Calculations with MACE-MPA-0 in MACE determine at which strain along [001] under uniaxial stress the density of ZrN (rock salt) reaches 7.108 g/cm³ within 0.005 g/cm³. The accessible settings are limited to -0.75, 0, +0.75 and +1.5 %.

The first run, at 0 %, gives 7.136 g/cm³.
The result is too high. It is known that stretching a crystal usually lowers its density, which points to +1.5 %. The run at +1.5 % gives 7.075 g/cm³.
From a straight line through the last two results, the target lies at about +0.69 %. We run at +0.75 %, the nearest setting available, and obtain 7.106 g/cm³.
This lies within tolerance, so the search stops after three runs.